The question is at which share of V replaced by Cr the volume per atom of V (bcc) reaches 12.18 Å³, within 0.10 Å³. It is answered by calculations with PBEsol in VASP. At settings other than 0, 25, 50 and 75 %, no runs could be done.

Starting at 75 %, one obtains 11.49 Å³. Since the search began at an end of the range and the result there is too low, only one side of the range is left to examine. The calculation at 50 % gives 11.91 Å³. A linear estimate from the last two results places the target near 34 %. The run is made at 25 %, the closest available setting, and yields 12.40 Å³. The search ends without a setting that satisfies the tolerance. The results for 25 % and 50 %, which are neighbours in the available range, enclose the target of 12.18 Å³. The closer one belongs to 25 % and equals 12.40 Å³. The linear estimate for the target is 36 %.